We look for the strain along [0001] under uniaxial stress that gives CoNiSi4 (R-3m) a volume per atom of 12.74 Å³, within 0.01 Å³. Each run is a PBEsol calculation in VASP. Runs were possible at a fixed set of settings only. These were -1.5, 0, +1.5 and +3 %.

The first run is at 0 %. It gives 12.65 Å³. The search tries +1.5 % next and gets 12.74 Å³. The reason for this choice is simple. The value was too low, and stretching a crystal usually gives it more volume. That meets the target of 12.74 Å³, so the search is over.